The task is to find, among 14 crystals of three elements, a crystal with a volume per atom of 24.6 Å³, within 0.6 Å³. The volume per atom is computed for one candidate after another, using HSE03 in VASP.

The mean atomic mass of each candidate is already known. It is listed below.

\begin{tabular}{lrr}
\hline
candidate & structure & mean atomic mass (u) \\
\hline
AlAgSe2 & P3m1 & 73.20 \\
Sc3InN4 & Cmmm & 38.21 \\
AlAgTe2 & P3m1 & 97.51 \\
CuBiS2 & I-42d & 84.16 \\
HfSiS4 & I4\_1/amd & 55.80 \\
Ca3SiO & Pm-3m & 32.86 \\
AlAgO2 & P3m1 & 41.71 \\
Ca3GeO & Pm-3m & 41.77 \\
AlAgS2 & P3m1 & 49.74 \\
HfSiO4 & I4\_1/amd & 45.10 \\
CuInS2 & I-42d & 60.62 \\
Zr2CN & P4/mmm & 52.12 \\
Sc3GaN4 & Cmmm & 32.58 \\
Sc3AlN4 & Cmmm & 27.23 \\
\hline
\end{tabular}

Earlier results for crystals of three elements show a trend. Those with a higher mean atomic mass mostly have a larger volume per atom. We use this to guide the choice.

A first calculation for Sc3GaN4 yields a volume per atom of 10.9 Å³. This is too low. So we choose a crystal with a higher mean atomic mass: CuBiS2, with 84.16 u. It gives 24.8 Å³. This lies within the tolerance. The search therefore stops at this crystal.